Here we search for one setting. What strain along [100] under uniaxial stress brings the transverse strain of ScAlIn4N6 (Cm) to -0.341 %? We accept any result within 0.060 %. The runs use UPET with PET-MAD-S 1.6. Our choice is limited to -2, -1, +1 and +2 %. Any other setting is outside what we can compute.

First try: +2 %. This gives -0.628 %.

So far the value is too low. Since a crystal that is stretched in one direction usually shrinks across it, the search moves to +1 %. That run gives -0.325 %.

This is within the tolerance, and the search ends. In total we made two runs.